**The biaxial strain in the (0001) plane at which BaAl2B2O7 (R32) reaches a given maximum zone-centre phonon frequency without LO shift**

The runs below search for the biaxial strain in the (0001) plane that gives BaAl2B2O7 (R32) a maximum zone-centre phonon frequency without LO shift of 1237.4 cm⁻¹, allowing 3.0 cm⁻¹ either way. They were done with PBEsol in VASP 6.6.1. Within this data set, results can only be looked up at -3, -1.5, 0, +1.5 and +3 %.

The first setting tried is 0 %, and the result is 1275.8 cm⁻¹. Since the value is too high and the direction is not yet known, a second run is made at +3 %. The result is 1236.3 cm⁻¹. Since this falls within the tolerance, the search is complete. If one interpolates between the runs, a value of exactly 1237.4 cm⁻¹ corresponds to about +2.92 %.